The question is at which pressure the mean nearest-neighbour distance of NaZnHCl2 (Pmmm) reaches 2.2634 Å. A tolerance of 0.0100 Å is allowed. Calculations with PET-OMat-S in UPET answer it. We can run the calculation at 0, 5, 10, 15 and 20 GPa, and at no other setting.

A run at 10 GPa comes first. It returns 2.2140 Å. The value so far is too low. We know that pressure usually brings the atoms closer together. The next setting is therefore 5 GPa. It gives 2.2645 Å.

The target of 2.2634 Å is met within the tolerance. The search stops here. Between the runs, the value would be exactly 2.2634 Å near 5.11 GPa.